I ran Stillinger-Weber in LAMMPS 22 Jul 2025 to find the pressure at which ZnCd3S4 (P-43m) reaches a mean nearest-neighbour distance of 2.4218 Å. The tolerance was 0.0030 Å. Any run would have to use one of 0, 1.5, 3, 4.5 and 6 GPa.

The first run, at 0 GPa, gives 2.4393 Å.

The current value is too high. The relevant fact here is that pressure usually brings the atoms closer together. Following it, the next setting is 1.5 GPa. That run gives 2.4210 Å. This one is within the tolerance. The search is finished.